At which share of Cd replaced by Zn does the entropy at 298 K of CdTe (zinc blende) reach 46.1 J/(K·mol of atoms), within 0.3 J/(K·mol of atoms)? Calculations with PBEsol in VASP answer this. Runs are possible only at 0, 25, 50, 75 and 100 %.

First run: 100 %. Result: 40.9 J/(K·mol of atoms).

The first value was too low, and it came from an end setting. Only one direction is open. The next run uses 50 % and gives 44.3 J/(K·mol of atoms).

From the last two runs, a straight line puts the target at about 24 %. The nearest setting is 25 %. There we get 45.9 J/(K·mol of atoms).

The result is close enough to 46.1 J/(K·mol of atoms). The search ends after three runs.